Finding the biaxial strain in the (0001) plane that gives CaSnBi2O6 (R-3) the wanted density

Which biaxial strain in the (0001) plane gives CaSnBi2O6 (R-3) a density of 7.54 g/cm³, within 0.02 g/cm³? Calculations with MACE-MPA-0+D3(BJ) in MACE settle this. The workflow accepts only -1.5, -0.75, 0, +0.75 and +1.5 % as settings, so the answer has to come from this list.

Our first run uses +0.75 % and returns 7.30 g/cm³.
With the value too low, we turn to -0.75 %, because stretching a crystal usually lowers its density. This run gives 7.47 g/cm³.
The linear estimate from the last two runs points to about -1.37 %, so we run the nearest setting, -1.5 %, and get 7.55 g/cm³.
That is within the tolerance, so no further runs are needed.